Worked exercise: from a list of 11 crystals that contain niobium, identify one with a formation energy of -0.731 eV/atom, give or take 0.040 eV/atom. The calculations use PET-OMAD-S in UPET 0.3.1 and are done one by one.

The following table lists the volume per atom of the candidates, as found in earlier calculations.

```
candidate	structure	volume per atom (Å³)
Nb5Sn3	I4/mcm	19.03
HfTa2Nb2C5	P-1	11.20
Nb3Mo	Fm-3m	16.87
TaNb2P3	Cc	15.53
TiNbSi2Ge2	C2	14.89
Nb2CN	R-3m	10.83
TaNb2C3	P-3m1	11.00
TaNbCS	Imm2	13.12
Ta2Nb3N5	R-3m	10.49
NbGa3	I4/mmm	15.46
TaNbP2	Pmm2	15.51
```

In earlier results for crystals that contain niobium, those with a larger volume per atom have mostly had a higher formation energy, so we choose candidates with this in mind.

Starting with TiNbSi2Ge2, the calculation gives -0.563 eV/atom. The result is above the target. The next candidate should have a smaller volume per atom, and TaNbCS, at 13.12 Å³, gives -0.757 eV/atom. That matches the target of -0.731 eV/atom, so this crystal is the one sought.